Band gap of Ge5Te3Se2 (R-3m) as a function of pressure

Which pressure gives Ge5Te3Se2 (R-3m) a band gap of 0.33 eV, within 0.01 eV? Runs with HSE06 in VASP settle it. All geometries come from an earlier relaxation with r2SCAN. Runs are possible only at the following settings: 0, 0.5, 1, 1.5 and 2 GPa.

At 0.5 GPa the result is 0.43 eV. The value is above the target. With one run the direction is unknown, so a second run follows at 1 GPa. It gives 0.40 eV. A straight line through the last two runs reaches the target at about 2.17 GPa. The nearest available setting is 2 GPa, which gives 0.33 eV. That result is close enough to 0.33 eV. The search stops after three runs.